**Selection of crystals that contain tungsten with a given phonon-limited resistivity at 300 K**

Using PBEsol in the unnamed code, the phonon-limited resistivity at 300 K of 12 crystals that contain tungsten is calculated one candidate at a time until one lies within 1 μΩ cm of 23 μΩ cm.

The following table gives each candidate with its Drude plasma energy, taken from earlier calculations.

| candidate | structure | Drude plasma energy (eV) |
|---|---|---|
| WMo2 | P-3m1 | 8.2 |
| TiWGe2 | P4mm | 5.1 |
| TaWC | P3m1 | 5.8 |
| TiAlIrW | F-43m | 4.9 |
| AgPtW2 | Pmm2 | 4.5 |
| TaW | Cmmm | 7.9 |
| WMoSi2Ge2 | P4mm | 2.5 |
| TaW2CN2 | Amm2 | 4.3 |
| TiCuW | P4/nmm | 4.5 |
| NbWMo2 | P2/m | 7.4 |
| TaWMo2 | P2/m | 7.0 |
| AgIr2W | P4/mmm | 7.1 |

Among crystals that contain tungsten, a higher Drude plasma energy has mostly gone with a lower phonon-limited resistivity at 300 K in earlier results, and the search uses this as a guide. The search begins with NbWMo2. Its phonon-limited resistivity at 300 K is 4 μΩ cm. This lies below the target. With its lower Drude plasma energy of 4.3 eV, TaW2CN2 is calculated next and gives 31 μΩ cm. A straight line through the last two results puts the target at a Drude plasma energy of about 5.2 eV. Of the remaining candidates, TiWGe2 comes nearest (5.1 eV) and gives 18 μΩ cm. A linear estimate from the last two results places the target near a Drude plasma energy of 4.8 eV. The closest remaining candidate is TiAlIrW, at 4.9 eV, with 31 μΩ cm. For the target of 23 μΩ cm, the computed values and the search rule place the required Drude plasma energy between 4.9 eV and 5.1 eV. No remaining candidate has Drude plasma energy in this range, so the search was stopped after four runs. The nearest value obtained was 18 μΩ cm, for TiWGe2.